This search determines the biaxial strain in the (001) plane that brings the mean nearest-neighbour distance of ZnO (zinc blende) to 1.976 Å, within 0.001 Å. Calculations use Tersoff and are performed in LAMMPS. Runs are available only at the following settings: -1.2, 0, +1.2 and +2.4 %.

The first run is made at 0 % and gives 1.971 Å. The current result is too low. It is known that stretching a crystal usually moves its atoms apart. Accordingly, +2.4 % is chosen next. Result: 1.979 Å.

Assuming a linear dependence between the last two runs gives +1.5 %. The closest setting available, +1.2 %, yields 1.976 Å. This meets the target within the tolerance, which concludes the search.